Which of these 10 crystals of two elements has a minimum direct gap of 3.29 eV, within 0.20 eV? The minimum direct gap is calculated with RPBE+D3 in GPAW 26.7.0, one candidate at a time. The crystal structures were relaxed with PBEsol before these calculations. We already have the mean atomic mass for all candidates, as shown here:

```json
[
  {"candidate": "GaSb (zinc blende)", "mean atomic mass (u)": 96},
  {"candidate": "Al2O3 (R-3c)", "mean atomic mass (u)": 20},
  {"candidate": "SiC (P6_3mc)", "mean atomic mass (u)": 20},
  {"candidate": "BeTe (zinc blende)", "mean atomic mass (u)": 68},
  {"candidate": "Ge3N4 (P6_3/m)", "mean atomic mass (u)": 39},
  {"candidate": "Ga2O3 (R-3c)", "mean atomic mass (u)": 37},
  {"candidate": "BeO (P4_2/mnm)", "mean atomic mass (u)": 13},
  {"candidate": "SiO2 (P3_121)", "mean atomic mass (u)": 20},
  {"candidate": "GaP (wurtzite)", "mean atomic mass (u)": 50},
  {"candidate": "AgCl (wurtzite)", "mean atomic mass (u)": 72}
]
```

Since earlier results for crystals of two elements show a higher mean atomic mass mostly going with a smaller minimum direct gap, the search follows that pattern when choosing candidates.

We start with AgCl, which gives 1.41 eV. Too low. We move to a lower mean atomic mass and try GaP (50 u), which gives 1.55 eV. The result is below the target, so the next candidate should have a lower mean atomic mass. Ga2O3, with 37 u, comes out at 2.94 eV. That is too low, so next comes a crystal with a lower mean atomic mass: SiC, at 20 u. It gives 3.20 eV. That fits, so the search stops with this crystal.